For Al3GaInAs5 (R3m), I searched for the biaxial strain in the (0001) plane that gives a mean nearest-neighbour distance of 2.4751 Å within 0.0004 Å, using PET-MAD-S 1.6 in UPET 0.3.1. Only -0.75, 0, +0.75 and +1.5 % can be run, and nothing in between.

A first run at 0 % yields 2.4699 Å.

Current result: too low. Stretching a crystal usually moves its atoms apart, so the correction points one way, and +1.5 % is the next run. It gives 2.4751 Å. That meets the target: +1.5 % gives 2.4751 Å, after two runs.